### Setting the Fermi velocity of Mo (bcc) by pressure

Which pressure gives Mo (bcc) a Fermi velocity of 7.952 ×10⁵ m/s? A deviation of up to 0.009 ×10⁵ m/s is accepted. The Fermi velocity is calculated with PW91+SOC in Elk. The structures were relaxed beforehand with PBEsol. Only 0, 2.5, 5 and 7.5 GPa are open to calculation.

At 2.5 GPa, the result is 8.014 ×10⁵ m/s. That is too high. One run does not show which way to go, so we try 7.5 GPa. This gives 8.137 ×10⁵ m/s.

A straight line through the last two results points to 0.0 GPa. The nearest setting we can use is 0 GPa. It gives 7.949 ×10⁵ m/s. That is within the tolerance, so no further run is needed. Total: three runs.